### Search over biaxial strain in the (110) plane for a target mean nearest-neighbour distance in TaW3 (Pm-3n)

The aim is to find the biaxial strain in the (110) plane for which TaW3 (Pm-3n) has a mean nearest-neighbour distance of 2.5932 Å, with a tolerance of 0.0010 Å. Each run is a calculation with PET-OMAD-S in UPET. Calculations are available only at the following settings: -2, -1, 0, +1 and +2 %.

The first run, at 0 %, gives 2.6180 Å. At this point the result is too high. It is known that stretching a crystal usually moves its atoms apart. The search therefore continues with -2 %, and the value becomes 2.5927 Å. That is close enough to the target of 2.5932 Å, and the search ends after two runs. Interpolation between the runs places an exact 2.5932 Å at about -1.96 %.